The aim was to find which of 14 crystals that contain nitrogen had a band gap of 3.964 eV, within 0.100 eV. The band gap was calculated for one candidate at a time with HSEsol in the unnamed plane-wave code. Before these calculations, the structures were relaxed with r2SCAN.

Known values of the mean atomic mass for the candidates were as follows.

| candidate | mean atomic mass (u) |
|---|---|
| LaCN (C2/m) | 55.0 |
| Sc3AlGa2N6 (Cm) | 32.1 |
| Sc4AlInN6 (C2/m) | 33.8 |
| Sc2InN3 (P4/mmm) | 41.1 |
| LuScGa6N8 (C2/m) | 46.9 |
| LuCN (C2/m) | 67.0 |
| Si3N4 (Fd-3m) | 20.0 |
| YScGa6N8 (C2/m) | 41.5 |
| In5AsP2N2 (Cm) | 73.9 |
| ScCN (C2/m) | 23.7 |
| Y2ScInN4 (Cm) | 49.2 |
| HfGe2N4 (R3m) | 54.3 |
| Y2AlN3 (C2/m) | 41.1 |
| GaIn5N6 (P31m) | 60.7 |

Among crystals that contain nitrogen, a higher mean atomic mass had mostly gone with a smaller band gap in earlier results. The search used this as a guide, within crystals that contain nitrogen only.

1. Candidate 1, LuScGa6N8, gave a band gap of 0.971 eV.
2. Below target, so the search moved to a lower mean atomic mass: ScCN (23.7 u) gave 1.593 eV.
3. The result lay below the target. The next candidate, Si3N4, had a lower mean atomic mass (20.0 u) and gave 4.678 eV.

The search, aimed at 3.964 eV, stopped with no candidate left to try in the indicated range. The data collected and the rule guiding the search put the mean atomic mass of the wanted crystal between 20.0 u and 23.7 u. The closest value obtained was 4.678 eV, for Si3N4.